For GdCo2Si2 (I4/mmm), the strain along [001] under uniaxial stress is sought at which the uniaxial stress comes to −3.3 GPa, with a tolerance of 0.3 GPa. Each run uses MACE-MPA-0 as implemented in MACE. The available runs are restricted to the settings -2.4, -1.2, +1.2 and +2.4 %.

At −1.2 %, the first run yields −1.6 GPa.

The last value was too high. Because more stretching needs more tensile stress, the search continued at −2.4 %, where the value is −3.3 GPa.

This lies within the tolerance, and the search is complete after two runs.